We want the change in volume per atom of ZrO2 (P2_1/c) to be -5.5 %, give or take 0.4 %. The setting we change is the pressure. Each run is a PBEsol calculation in VASP. Keep the available settings in mind. They are 4, 8, 12 and 16 GPa, and nothing in between.

First run: at 16 GPa, we get -10.0 %.

Since the first setting was at the end of the list and gave a value that is too low, the remaining settings all lie on one side. We take 12 GPa. The result is -7.7 %.

A straight line through the last two runs reaches the target at about 8.2 GPa. The nearest available setting is 8 GPa. It gives -5.3 %.

That falls within the tolerance. We are done after three runs.